Which of 11 crystals of space group Cmce that contain phosphorus reaches a maximum atomic spin moment of 3.4 μB, within 0.1 μB? To answer this, I computed the maximum atomic spin moment of one candidate at a time with PBE in VASP.

The following table gives the previously calculated volume per atom for each candidate.

| candidate | volume per atom (Å³) |
|---|---|
| Sr3MnP3 | 26.33 |
| K2InNiP2 | 24.22 |
| Ta2Ni3P4 | 12.97 |
| BaV4P4 | 17.89 |
| K2CdCoP2 | 23.89 |
| Ba2CaMnP3 | 27.79 |
| MnSiP | 12.40 |
| Hf2Fe3Si2P2 | 13.13 |
| Sr3VP3 | 26.67 |
| Ba3MnP3 | 30.34 |
| Rb2MnInP2 | 34.56 |

I chose candidates using a trend seen in earlier results for crystals of space group Cmce that contain phosphorus: those with a larger volume per atom mostly also have a larger maximum atomic spin moment. I began with Sr3MnP3 and found a maximum atomic spin moment of 2.9 μB. This is too low, so I turned to a crystal with a larger volume per atom: Ba2CaMnP3, whose volume per atom is 27.79 Å³. It gave 2.9 μB. The value falls short of the target. I therefore chose a candidate with a larger volume per atom, namely Ba3MnP3 (30.34 Å³), and obtained 3.4 μB. This matches the target of 3.4 μB within the tolerance, so the search ended here after three runs.